A target density among crystals of space group Pm

Among 9 crystals of space group Pm, we look for one with a density of 5.814 g/cm³ within 0.200 g/cm³, calculating the density with PBE+D3(BJ) in the unnamed plane-wave code for one candidate at a time.

The table below lists the known mean atomic mass of every candidate.

| candidate | mean atomic mass (u) |
|---|---|
| ZrTiTeSe3 | 83.93 |
| NbMo3S8 | 53.10 |
| CrMoS6 | 42.54 |
| NbMo3Se8 | 84.38 |
| CrMoSO5 | 32.50 |
| Sn4Te3Se2S3 | 92.65 |
| BiSb3Te3Se3 | 119.40 |
| NbMo3Te8 | 116.80 |
| W2Mo2Te7Se | 127.65 |

Earlier results for crystals of space group Pm show that those with a higher mean atomic mass mostly have a higher density. This guides the choice of candidates. Our first calculation, for W2Mo2Te7Se, gives a density of 8.798 g/cm³. We continue with ZrTiTeSe3, whose mean atomic mass is lower at 83.93 u, because the last result is too high. This yields 5.913 g/cm³. This crystal meets the target of 5.814 g/cm³, and the search stops.